## Among crystals of space group R-3m that contain palladium, a crystal with the wanted maximum atomic spin moment

Goal: find, among 9 crystals of space group R-3m that contain palladium, a crystal whose maximum atomic spin moment is 2.4 μB give or take 0.1 μB. Method: PBEsol, code: VASP, one crystal per run. Before starting, it helps to have the density of states near the Fermi level of each candidate at hand. These values come from earlier calculations:

```
candidate   DOS within 0.2 eV of the Fermi level (states/eV per atom)
Co2NiPd                                                         1.211
Ni4Pd                                                           1.652
FePd                                                            0.845
MnFeCo3Pd3                                                      0.996
Co3Pd2                                                          0.989
Ni2PdPt                                                         1.515
Ni3Pd                                                           1.631
CoPd6Pt                                                         1.413
FePdO2                                                          0.935
```

Earlier results for crystals of space group R-3m that contain palladium show that those with a higher density of states near the Fermi level mostly have a smaller maximum atomic spin moment. We use this to guide the choice among the candidates.

First up is Ni3Pd, with a result of 0.7 μB.

Below target, so we go to MnFeCo3Pd3, whose density of states near the Fermi level is lower at 0.996 states/eV per atom. Result: 3.3 μB.

The linear estimate says a density of states near the Fermi level of about 1.216 states/eV per atom. We pick Co2NiPd, whose density of states near the Fermi level of 1.211 states/eV per atom is the closest available, and obtain 1.7 μB.

This search ended without a match. Going by the results so far and the rule that guided the search, the crystal we want should have a density of states near the Fermi level between 0.996 states/eV per atom and 1.211 states/eV per atom, but none of the candidates we have not yet tried falls in that range. The closest we came was Co2NiPd, at 1.7 μB.